### Required biaxial strain in its plane for a target minimum direct gap in SnO (single layer)

We need the biaxial strain in its plane that brings the minimum direct gap of SnO (single layer) to 2.790 eV, within 0.040 eV. Runs are made with PBEsol in VASP 6.6.1. The run grid is fixed at 0, +1, +2 and +4 %. Points between these settings cannot be run.

The first run is at 0 %. It gives 3.189 eV. The first run used a setting at the end of the range. Its result was too high. Only settings on one side remain. The next run uses +2 %. It gives 2.795 eV. This is within the tolerance. The search ends after two runs.